## Selecting from crystals that contain tellurium by minimum direct gap

From a set of 11 crystals that contain tellurium, a crystal with a minimum direct gap of 0.883 eV, within 0.100 eV, is to be found. For this, r2SCAN calculations in VASP 6.6.1 are carried out on one candidate after another.

Earlier calculations provide the formation energy for every candidate. These values are given in the following table.

| candidate | structure | formation energy (eV/atom) |
|---|---|---|
| KInTe2 | I4/mcm | -0.8917 |
| Y3AgAs2Te2 | P-4m2 | -1.1167 |
| MgZnCd2Te4 | Cm | -0.6748 |
| Bi5Sb3Te12 | Pm | -0.1763 |
| Sn8Pb2Te5Se5 | Cm | -0.3846 |
| ZnCd2HgTe4 | P3m1 | -0.4488 |
| YAgTeS | Pmm2 | -1.2526 |
| SnTe2O6 | Pa-3 | -1.3722 |
| BaTe | rock salt | -2.1212 |
| K2TeOF4 | Cmcm | -2.4790 |
| LaScB2Te6 | R-3 | -0.5485 |

Earlier results for crystals that contain tellurium show that those with a higher formation energy mostly have a smaller minimum direct gap. This guides the choice of candidates.

The first crystal taken up is BaTe, and its minimum direct gap is found to be 2.338 eV. The result lies above the target. Moving to a higher formation energy, the next candidate is YAgTeS (-1.2526 eV/atom), which gives 0.893 eV. The result matches the target of 0.883 eV within the tolerance, so this crystal is the one sought, found after two runs.